# Locating the biaxial strain in the (001) plane at which AlGaO3 (C2/m) attains a prescribed minimum direct gap

Calculations with GLLB-SC in GPAW are used to determine the biaxial strain in the (001) plane at which AlGaO3 (C2/m) attains a minimum direct gap of 6.414 eV, to within 0.020 eV. The geometries on which these values rest were obtained earlier by relaxation with PBEsol. At our disposal are runs at the settings -3, -2, -1 and 0 % and at no others, and it is within this set that the answer has to be found.

The first run, at 0 %, gives 6.235 eV. The search began at an end of the available settings, where the result proved too low. With every remaining option on the opposite side, the natural next step was -1 %, and it produced 6.427 eV. This lies within the tolerance, and the search ends here. An interpolation between the runs places the point of exactly 6.414 eV at about -0.93 %.